The task is to find a minimum direct gap of 1.86 eV, within 0.10 eV, among 12 crystals that contain sulfur. Candidates are calculated one at a time using revPBE in PySCF. The crystal structures had been relaxed with PBEsol before these calculations.

For every candidate, the mean atomic mass is known beforehand and given below.

| candidate | structure | mean atomic mass (u) |
|---|---|---|
| Sb3AsS3 | R3m | 76.63 |
| Tl3AsS3 | R3m | 112.03 |
| SrS | rock salt | 59.84 |
| Bi3AsS3 | R3m | 114.01 |
| GePbSeS | Pmn2_1 | 97.72 |
| BaS2 | Cmcm | 67.15 |
| K2S3 | Cmc2_1 | 34.88 |
| CaSO4 | F-43m | 22.69 |
| Zn2GaAgS4 | Pmn2_1 | 54.57 |
| ZnS | zinc blende | 48.72 |
| Pb2SeS | R-3m | 131.36 |
| BaS | rock salt | 84.70 |

For crystals that contain sulfur, earlier results link a higher mean atomic mass to a smaller minimum direct gap in most cases. Candidates are picked with this in mind.

We begin with GePbSeS, which gives 0.44 eV.

The result falls short of the target. We move to a lower mean atomic mass and take SrS (59.84 u), which yields 3.33 eV.

A linear estimate from the last two results gives a mean atomic mass of about 79.11 u. The closest remaining candidate is Sb3AsS3, at 76.63 u, which yields 1.85 eV.

This crystal falls within the tolerance and is therefore the match. The search took three runs.